## A target elastic constant C12 among crystals that contain gallium

Which of 10 crystals that contain gallium has an elastic constant C12 of 122.7 GPa, within 5.0 GPa? We calculate the elastic constant C12 for one candidate at a time, using MACE-MPA-0+D3(BJ) in MACE 0.3.16.

Earlier calculations provide a useful starting point. The table lists the formation energy of every candidate.

| candidate | structure | formation energy (eV/atom) |
|---|---|---|
| Sc4GaN5 | R-3m | -1.74 |
| GaInSe2 | P-3m1 | -0.53 |
| GaIn3Se2S2 | P3m1 | -0.55 |
| Ga4CdSb4S | R3m | -0.21 |
| Ga5BN6 | R3 | -0.62 |
| Al2GaInO6 | P-3m1 | -2.55 |
| Sc2AlGaO6 | R-3 | -3.13 |
| AlGaIn2S6 | P-6m2 | -0.76 |
| Al3Ga2As3P2 | R3m | -0.43 |
| Ga6As5N | P3m1 | -0.21 |

In earlier results for crystals that contain gallium, crystals with a higher formation energy mostly show a lower elastic constant C12. The choice of candidate follows this trend.

First in line is Al2GaInO6. The calculated elastic constant C12 is 167.4 GPa.

The value is above the target. We therefore choose Sc4GaN5, which has a higher formation energy of -1.74 eV/atom, and obtain 123.5 GPa.

This crystal meets the target of 122.7 GPa. The search took two runs.